I was looking for one among 12 crystals that contain oxygen with a Fermi velocity of 1.71 ×10⁵ m/s, to within 0.10 ×10⁵ m/s. Each candidate was calculated in turn in GPAW using PBEsol. I used structures that had been relaxed beforehand with PBE.

For every candidate the mean atomic mass was already available, as listed below.

```
candidate       mean atomic mass (u)
In2CO (P3m1)                      64
Fe2SO (R-3m)                      40
BeNiO2 (P3m1)                     25
InCuO2 (P4mm)                     53
BaZrO2 (R3m)                      65
Mn2TeO (P-6m2)                    63
CrPtO2 (R-3m)                     70
ZnCuO2 (P-4m2)                    40
LiNbSO (Pmm2)                     37
LiNiO2 (C2/m)                     24
FeO (P4_2/mmc)                    36
LiNiO2 (R-3m)                     24
```

Earlier results for crystals that contain oxygen showed that those with a higher mean atomic mass mostly had a higher Fermi velocity, so I used that to guide the choice. My first pick was LiNiO2 (R-3m), with a result of 1.59 ×10⁵ m/s. The result fell short, so the next pick was FeO, which has a higher mean atomic mass (36 u). That gave 1.68 ×10⁵ m/s. Since that was close enough to 1.71 ×10⁵ m/s, this crystal was the one sought.